The task is to find which of 13 crystals of space group R-3m that contain copper has an elastic constant C11 of 141 GPa, to within 8 GPa. We work through the candidates one by one. The calculations use MACE-MPA-0 in MACE.

We already have the volume per atom for each candidate from earlier calculations. Here they are.

| candidate | volume per atom (Å³) |
|---|---|
| MnCuS2 | 16.7 |
| CoNiCu2 | 11.4 |
| Cu3AgO2 | 14.5 |
| TaCu | 15.3 |
| Mg3Cu2O5 | 9.7 |
| ZrCuN2 | 11.0 |
| CuScO2 | 13.1 |
| LuCuO2 | 14.7 |
| TiCu | 14.5 |
| CuRu | 13.2 |
| Al3Cu4 | 13.8 |
| Mg2ZnCu3 | 15.0 |
| Cu3Pd3Sn2 | 15.5 |

The choice was guided by earlier results for crystals of space group R-3m that contain copper. In that group, those with a larger volume per atom mostly have a lower elastic constant C11. Our first candidate is TiCu, with a calculated elastic constant C11 of 160 GPa. Since the result is too high, we look for a larger volume per atom. Mg2ZnCu3 has 15.0 Å³. Its result is 142 GPa. The value is close enough to 141 GPa. This crystal is the answer.